**NiO2 (CdI2 type): strain along [0001] under uniaxial stress required for a given minimum direct gap**

Calculations with HSE06+D3 in VASP 6.6.1 are used to find the strain along [0001] under uniaxial stress at which the minimum direct gap of NiO2 (CdI2 type) equals 2.944 eV to within 0.010 eV. The search is confined to -3, -1.5, 0, +1.5 and +3 %, since runs are possible at these settings only.

The first run, at 0 %, gives 2.834 eV. Since the value is too low and one run does not show the trend, the next run is at +3 %. Result: 2.942 eV. This is within tolerance of the target, and the search ends.